**Screening crystals that contain boron for a target formation energy**

Among 12 crystals that contain boron, a crystal is sought whose formation energy equals -0.2233 eV/atom to within 0.0300 eV/atom. Candidates are calculated one after the other with PET-OMAD-S in UPET 0.3.1. For each candidate, the volume per atom has been obtained in earlier calculations. These values are as follows.

| candidate | volume per atom (Å³) |
|---|---|
| AlGa2BAs4 (P3m1) | 20.43 |
| OsB2 (P6_3/mmc) | 8.94 |
| Lu2HfB6 (R-3m) | 10.31 |
| Zr2TiB6 (R-3m) | 9.56 |
| Ga4InBN6 (Cm) | 11.06 |
| AlB4As5 (Imm2) | 15.21 |
| Ga3InB2As6 (P3m1) | 20.35 |
| B4Sb3As (I-42m) | 16.67 |
| InB7As3P5 (Cm) | 13.75 |
| Ga3In2BN6 (P3m1) | 11.82 |
| ScAl2B5As8 (Cm) | 16.77 |
| MgSc3B8 (P6/mmm) | 9.73 |

For crystals that contain boron, earlier results indicate that the formation energy is mostly higher where the volume per atom is larger. The choice of the next candidate follows this.

1. For Zr2TiB6, the first candidate, the calculated formation energy is -1.0651 eV/atom.
2. The result lies below the target. Moving to a larger volume per atom, the next candidate is B4Sb3As, at 16.67 Å³, and it gives 0.2897 eV/atom.
3. A straight line through the last two results puts the target at a volume per atom of about 13.98 Å³. Of those left, InB7As3P5 comes nearest (13.75 Å³), and it gives -0.1047 eV/atom.
4. A straight line through the last two results puts the target at a volume per atom of about 12.87 Å³. Ga3In2BN6 comes nearest among those left, at 11.82 Å³. It gives -0.2276 eV/atom.

This candidate meets the target of -0.2233 eV/atom: Ga3In2BN6 gives -0.2276 eV/atom. The search required four runs.